Finding the pressure that gives Sn3PbO4 (Cm) a chosen band gap

Here the band gap of Sn3PbO4 (Cm) should come out at 1.36 eV, within 0.01 eV. The unknown is the pressure. We search for it with rev-vdW-DF2 runs in Quantum ESPRESSO. Runs are only possible at 0, 0.5, 1 and 2 GPa.

We start at 2 GPa. The result is 1.23 eV.

The first setting was the outermost one available. Its value was too low. So the remaining choices all lie on one side. We try 0.5 GPa next and obtain 1.32 eV.

From the last two runs, a linear estimate gives roughly -0.17 GPa. The closest setting we can use is 0 GPa. There the value is 1.37 eV.

That is close enough to 1.36 eV. The search stops after three runs.